**Finding the biaxial strain in the (11-20) plane at which ZnCd2Se3 (P3m1) has the strain normal to the plane we want**

The goal is a strain normal to the plane of -0.51 % for ZnCd2Se3 (P3m1), within 0.10 %. We look for the biaxial strain in the (11-20) plane that gives it. The runs use Stillinger-Weber in LAMMPS 22 Jul 2025. The catch is that runs exist for -1.5, -0.75, +0.75 and +1.5 % and for nothing in between.

The first run is at +1.5 %. It gives -0.99 %. The value came out too low. What we know is that a crystal that is stretched in a plane usually gets thinner across it. So +0.75 % is the sensible next step. It gives -0.49 %. That result falls inside the tolerance. The search ends here, with two runs in total.